**Share of Co replaced by Ru needed for a target lattice parameter a of AlCo (CsCl type)**

This search varies the share of Co replaced by Ru for AlCo (CsCl type). The target lattice parameter a is 2.8865 Å, within 0.0050 Å. Each run is a calculation with PBE in CP2K 2026.2. Runs are possible only at 0, 6.25, 12.5 and 25 %.

The first run, at 0 %, gives 2.8502 Å. The first run used a setting at one end of the range. Its value was too low. Only settings on one side remain. The next run uses 12.5 %. It gives 2.8740 Å.

The last two runs define a straight line. It meets the target near 19.1 %. The closest setting is 25 %, which gives 2.8976 Å. The target 2.8865 Å falls between two neighbouring settings, 12.5 % and 25 %. Neither result is within the tolerance. The search stops here. The nearest result comes from 25 % and is 2.8976 Å. Interpolating linearly, the target would be reached at about 19.1 %.